Calculations with LDA in SIESTA 5.4.2 are used to find at which strain along [11-20] under uniaxial stress the minimum direct gap of AlGaIn2O6 (R3) comes to 2.052 eV, within 0.009 eV. All structures had first been relaxed with PBEsol. Runs could be performed at -3, -1.5, 0, +1.5 and +3 % and at no other settings.

A first calculation at 0 % gives 2.129 eV. Too high as it stands, the result leaves the direction open, so the next run is placed at −1.5 %. It gives 2.150 eV.

Going the other way to +1.5 % gives 2.057 eV, since the last step led away from the target. That result is within the tolerance, and no further runs were needed.